**Finding the pressure that gives K3NaS2O8 (P-3m1) a chosen minimum direct gap**

We want to find the pressure at which K3NaS2O8 (P-3m1) has a minimum direct gap of 5.875 eV, to within 0.050 eV. The calculations are done with PBE in SIESTA. Keep in mind that calculations are possible at 0, 2.5, 5, 7.5 and 10 GPa and at no other settings.

The first run, at 2.5 GPa, gives 5.654 eV.

That is too low. With one run we cannot tell which way to go, so a second run is made at 0 GPa. It gives 5.348 eV.

The last two runs, joined by a straight line, point to roughly 4.3 GPa. At 5 GPa, the nearest setting available, the result is 5.888 eV.

This lies within the tolerance around the target of 5.875 eV, so the search ends after three runs.

The table below lists every run described above, in the order in which it was made.

| pressure (GPa) | minimum direct gap (eV) |
|---|---|
| 2.5 | 5.654 |
| 0 | 5.348 |
| 5 | 5.888 |